Calculations with TASK in VASP were made one candidate at a time to find which of 13 crystals that contain silver had a minimum direct gap of 4.3 eV, with a tolerance of 0.1 eV. The atomic positions and cells had been relaxed with r2SCAN before the present calculations were made.

Before the search, the mean atomic mass of every candidate was available. These values are listed in the table that follows.

| candidate | structure | mean atomic mass (u) |
|---|---|---|
| AlGaAg2O4 | P-3m1 | 47.06 |
| GaInAg2O4 | P-3m1 | 58.03 |
| Ag3AsS4 | I-42m | 65.85 |
| AlAgS2 | I-42d | 49.74 |
| AlAgO2 | R-3m | 41.71 |
| Ag2HgSnTe2S2 | Fmm2 | 106.80 |
| ZnAg2SnS4 | Ama2 | 66.01 |
| ZnAgF3 | cubic perovskite | 46.05 |
| Ag2HgSnS4 | Ama2 | 82.91 |
| Ag4SiGeS6 | P1 | 60.38 |
| AgC2N3 | Cmcm | 28.99 |
| TaNbAg2O6 | R3 | 58.56 |
| Mg2AlAgTe4 | I-42m | 86.73 |

For crystals that contain silver, earlier work had found that the minimum direct gap tended to be smaller when the mean atomic mass was higher. This served as a guide in choosing candidates.

The first candidate was ZnAgF3, whose minimum direct gap came out at 4.1 eV. The result fell short of the target, and a candidate with a lower mean atomic mass was chosen, AlAgO2 at 41.71 u. This gave 3.9 eV. Contrary to the rule of thumb, AlAgO2 gave a value further from the target. The mean atomic mass was thus not the only factor, and the search continued. Since the result was too low, the search moved to AgC2N3, a crystal with a lower mean atomic mass of 28.99 u. Its value was 4.3 eV. The crystal examined last was accordingly the one being looked for.